**Finding the pressure that gives HfI2F2 (Cmmm) a chosen band gap**

The aim is to find the pressure at which HfI2F2 (Cmmm) has a band gap of 2.715 eV, within 0.007 eV. The runs were made with HSE06@PBE in GPAW. The calculations start from structures that had been relaxed beforehand with PBE+D3(BJ). For this question the available settings are 0, 0.5, 1 and 1.5 GPa. No other values can be computed.

The first run, at 0 GPa, gives 2.733 eV.

The first run used a setting at one end of the available range, and its result was too high. Only settings on one side of it remain, so the next run uses 0.5 GPa, which gives 2.699 eV.

No setting reaches the target of 2.715 eV. The neighbouring settings 0 GPa and 0.5 GPa give results on either side of it, but neither lies within the tolerance. The closer of the two is 0.5 GPa, with 2.699 eV. A straight line between the two results crosses the target at about 0.26 GPa.